Screening crystals that contain vanadium by longitudinal speed of sound

Candidates from a set of 16 crystals that contain vanadium are calculated one at a time with PBEsol in GPAW 26.7.0, until one shows a longitudinal speed of sound of 7.38 km/s within 0.20 km/s. For each candidate, the volume per atom is known from earlier calculations and appears in the table below.

| candidate | structure | volume per atom (Å³) |
|---|---|---|
| V2Ga | I4/mmm | 13.6 |
| YVPb2O6 | Amm2 | 15.3 |
| TiVIrMo | F-43m | 14.2 |
| VMo7 | P4/mmm | 15.0 |
| TaNb2VN4 | Pmm2 | 10.1 |
| V2ZnCdO7 | C2 | 12.9 |
| VFeP | half-Heusler | 12.4 |
| VAlFe2 | Heusler | 11.3 |
| ScZrTaV | Pmm2 | 18.5 |
| Nb3VC4 | Pm-3m | 10.5 |
| VPd3 | Cu3Au type | 14.2 |
| VGaC2 | P6_3mc | 12.2 |
| VNiSi | half-Heusler | 13.3 |
| Ti3VN4 | Pm-3m | 9.1 |
| BaVO3 | cubic perovskite | 12.0 |
| LuYV2O8 | I-4m2 | 12.9 |

Among crystals that contain vanadium, a larger volume per atom mostly goes with a lower longitudinal speed of sound in earlier results. We use this trend to choose the next candidate. Starting with YVPb2O6, we find a longitudinal speed of sound of 3.68 km/s. Since the result is too low, the next candidate has a smaller volume per atom. For TaNb2VN4 (10.1 Å³), we obtain 8.25 km/s. The straight line through the last two results meets the target at a volume per atom of about 11.1 Å³, so VAlFe2, with 11.3 Å³, comes next. It gives 7.90 km/s. Being above the target, this points to a crystal with a larger volume per atom, and BaVO3, at 12.0 Å³, yields 7.29 km/s. This crystal is the one sought, and the search ends.